The task is to find the share of Al replaced by Ga at which MgAl2O4 (spinel) has a mean nearest-neighbour distance of 1.98 Å, within 0.01 Å. The calculations are carried out with SG4 in VASP. The runs are restricted to 0, 25, 50, 75 and 100 %, and no other settings can be used.

At 75 %, the first calculation gives 1.95 Å.

The result is below the target. To find which way to go, we make a second run at 25 %, which gives 1.93 Å.

The value moved away from the target. Trying 100 %, on the other side, gives 1.98 Å.

This result is close enough to the target, so no further runs are needed.

The runs discussed so far are summarised below, in the order in which they were performed.

<table>
<tr><th>share replaced (%)</th><th>mean nearest-neighbour distance (Å)</th></tr>
<tr><td>75</td><td>1.95</td></tr>
<tr><td>25</td><td>1.93</td></tr>
<tr><td>100</td><td>1.98</td></tr>
</table>